Among 12 crystals of two elements, we look for a transverse speed of sound of 3.541 km/s with a tolerance of 0.100 km/s. The transverse speed of sound of each candidate is calculated with PW91 in VASP, one at a time.

The table below lists the mean atomic mass of each candidate, which is already known.

| candidate | structure | mean atomic mass (u) |
|---|---|---|
| AlFe | CsCl type | 41 |
| GaAs | wurtzite | 72 |
| FePt3 | Cu3Au type | 160 |
| ScSe | NiAs type | 62 |
| GaRu | CsCl type | 85 |
| HgS | zinc blende | 116 |
| TaNb | CsCl type | 137 |
| CuI | zinc blende | 95 |
| InN | rock salt | 64 |
| ScN | rock salt | 29 |
| BAs | zinc blende | 43 |
| HfN | rock salt | 96 |

To decide which candidate to try, we use what is known about crystals of two elements. Earlier results show that those with a higher mean atomic mass mostly have a lower transverse speed of sound.

The first candidate is TaNb. Its transverse speed of sound comes out as 1.930 km/s. This is too low, so the next candidate should have a lower mean atomic mass. We take GaRu, whose mean atomic mass is 85 u. It gives 2.960 km/s. Linear estimate from the last two results: mean atomic mass about 56 u. The nearest remaining candidate, ScSe at 62 u, gives 3.144 km/s. Too low. Following the rule of thumb, we pick BAs, with a lower mean atomic mass of 43 u. The result is 4.950 km/s. No crystal was found. To see why the search stops, compare two facts. First, the results so far and the search rule require a mean atomic mass between 43 u and 62 u. Second, none of the candidates not yet tried lies in that range. The result nearest to the range was 3.144 km/s, for ScSe.